At which pressure does the lattice parameter c of IrMoO6 (P4/mmm) come to 7.50 Å, within 0.01 Å? Calculations with PBE in VASP are used to answer this. Calculations are available only at the following settings: 0, 5, 10 and 20 GPa.

Starting at 0 GPa, the result is 7.60 Å.

It is known that pressure usually shortens the lattice parameters. With the current value too high, the next run therefore uses 5 GPa and returns 7.54 Å.

A linear estimate from the last two runs puts the target at about 8.3 GPa. The closest setting available is 10 GPa, and it gives 7.49 Å.

As this falls within the tolerance, the search is complete.

The complete record of these runs follows, arranged in the order in which they were performed.

```
pressure (GPa)  c (Å)
0                7.60
5                7.54
10               7.49
```